At which pressure does the density of Zn5CdO6 (P3m1) reach 5.821 g/cm³, within 0.030 g/cm³? Calculations with PBE in VASP 6.6.1 are used to answer this question. Within this study, a crystal can be computed at 0, 4, 8, 12 and 16 GPa only.

A first calculation at 0 GPa yields 5.653 g/cm³. It is well established that pressure raises the density. As the current result was too low, the setting 4 GPa was the sensible next choice, and it returned 5.832 g/cm³. With this result inside the tolerance, the search is complete after two runs.